# A search of crystals of space group C2/c for a chosen minimum direct gap

Calculations with r2SCAN in VASP 6.6.1 are used, one candidate at a time, to find which of 12 crystals of space group C2/c reaches a minimum direct gap of 4.11 eV, allowing 0.10 eV. Earlier calculations have already provided the mean nearest-neighbour distance of every candidate, summarised in the table that follows.

| candidate | mean nearest-neighbour distance (Å) |
|---|---|
| YTaSe4 | 2.565 |
| Al2Ge2O7 | 1.741 |
| CaMgSi2O6 | 1.731 |
| MgSi2SnO6 | 1.734 |
| NaMgGaO3 | 1.932 |
| Li2TiO3 | 1.983 |
| Li7VAs4 | 2.483 |
| SrSe2C2N2 | 1.567 |
| NaMgAlS3 | 2.334 |
| LaNbS4 | 2.457 |
| NaMgAlSe3 | 2.463 |
| CdSi2SnO6 | 1.749 |

Earlier results for crystals of space group C2/c point to a tendency for the minimum direct gap to be smaller when the mean nearest-neighbour distance is larger, and the search makes use of this. First to be calculated is NaMgGaO3, which comes out at 3.04 eV. Since the result lies below the target, the next candidate should have a smaller mean nearest-neighbour distance. The crystal CaMgSi2O6, with 1.731 Å, gives 5.93 eV. A linear estimate through the previous two points places the target at a mean nearest-neighbour distance near 1.858 Å. Of the untried candidates, CdSi2SnO6 with 1.749 Å lies closest and comes out at 3.52 eV. As the result is too low, the search moves to a smaller mean nearest-neighbour distance and takes MgSi2SnO6 (1.734 Å), which comes out at 3.66 eV. The search ends here without a match. Taken together, the results so far and the rule that guided the search place the mean nearest-neighbour distance of the wanted crystal between 1.731 Å and 1.734 Å, yet none of the untried candidates falls in that range. The closest value found was that of MgSi2SnO6, at 3.66 eV.